At which thickness of a hydrogen-capped film with (10-10) faces does the ionisation energy of SiC (wurtzite) reach 4.97 eV? We allow a tolerance of 0.01 eV and find the answer with PBE+D3 calculations in CP2K. The atomic positions and cell shapes come from an earlier relaxation with PBE. We cannot choose any setting we like here. The only ones we can run are 5.4, 8, 10.7 and 13.4 Å.

We begin at 5.4 Å. This first run gives 5.06 eV. With 10.7 Å, the next run gives 4.94 eV. We chose this setting because the first run, made at one end of the range, gave a value that was too high, which leaves only the settings on one side.

The results at 5.4 Å and 10.7 Å lie on either side of the target. A setting between them, 8 Å, is the natural next choice. It gives 4.98 eV. With 4.98 eV at 8 Å, we have met the target of 4.97 eV. The search took three runs.